At what biaxial strain in the (0001) plane does Ta4VC5 (R-3m) reach a density of 12.96 g/cm³, to within 0.02 g/cm³? To find out, we run PET-OMat-S calculations in UPET 0.3.1 at several settings. The settings available for a run are -1, 0, +1 and +2 %, and nothing in between.

Running at +2 % first, we obtain 12.52 g/cm³. Running 0 % next gives 12.82 g/cm³. This setting was chosen because the value was too low and stretching a crystal usually lowers its density. Going by a straight line through the two latest results, the target should be at roughly -0.9 %. So we take -1 %, the nearest available, and obtain 12.97 g/cm³. The result falls within the tolerance, which completes the search.